Question: which number of layers gives CuI (P4/nmm) an effective electron mass of 0.263 mₑ, to within 0.007 mₑ? Runs with GPAW 26.7.0 at the PBE+D3(BJ) level settle it. The calculations are limited to 1, 2, 3 and 5 layers.

First result: 0.214 mₑ, at 5 layers. With the first run at an extreme setting and its value too low, the search can only continue to one side. 2 layers gives 0.266 mₑ. That is within tolerance, so no further run is needed. The search took two runs.